## Search among crystals that contain indium for a specified value of the band gap

The task is to identify which of 12 crystals that contain indium has a band gap of 5.197 eV within 0.090 eV. Candidates are calculated one after another with LAK, using VASP. The geometries were not relaxed in these calculations but had been optimized earlier with PBEsol.

The mean atomic mass of each candidate is already known and is listed in the following table.

```json
[
  {"candidate": "Ga2InBiSb2 (P3m1)", "mean atomic mass (u)": 117.79},
  {"candidate": "InF3 (R-3c)", "mean atomic mass (u)": 42.95},
  {"candidate": "InAu4Sb (R3)", "mean atomic mass (u)": 170.74},
  {"candidate": "InBiS3 (P2_1/m)", "mean atomic mass (u)": 84.00},
  {"candidate": "InCo3NiCu3 (P-6m2)", "mean atomic mass (u)": 67.62},
  {"candidate": "In7As2P5 (R3m)", "mean atomic mass (u)": 79.18},
  {"candidate": "In2BAsP2 (I-4m2)", "mean atomic mass (u)": 62.89},
  {"candidate": "Y2ScInN4 (R3m)", "mean atomic mass (u)": 49.20},
  {"candidate": "InAs (zinc blende)", "mean atomic mass (u)": 94.87},
  {"candidate": "AlIn6As3P4 (R3m)", "mean atomic mass (u)": 76.04},
  {"candidate": "AlIn3P4 (P-4m2)", "mean atomic mass (u)": 61.92},
  {"candidate": "Al2In5As6P (Imm2)", "mean atomic mass (u)": 79.18}
]
```

Earlier results for crystals that contain indium show that those with a higher mean atomic mass mostly have a smaller band gap. This was used to guide the choice of candidates.

1. The search is started with AlIn6As3P4, which gives 1.166 eV.
2. Since the value is too low, the search moves to a lower mean atomic mass. For InF3, with 42.95 u, 5.214 eV is obtained.

As this value lies within the tolerance of the target, the search among the crystals was concluded with this candidate.